The task was to find, by calculation with WC in SIESTA, the biaxial strain in the (001) plane at which SiGeSn2O8 (Imm2) has a band gap of 1.132 eV within 0.020 eV. Before these calculations, the structures had been relaxed with PBE. Keep in mind that we can run it at -3.6, -2.4, -1.2 and 0 %, and at no other setting.

The first setting tried was 0 %, and it gave 1.098 eV. The first run was at one end of the available settings, and its result came out too low. That leaves only the settings on one side, so the next run used −1.2 %, which gives 1.174 eV. So no available setting works here. The results for the neighbouring settings −1.2 % and 0 % bracket 1.132 eV, but both miss the tolerance. 0 % is the closer one, giving 1.098 eV. If we join the two results with a straight line, it reaches 1.132 eV at about −0.5 %.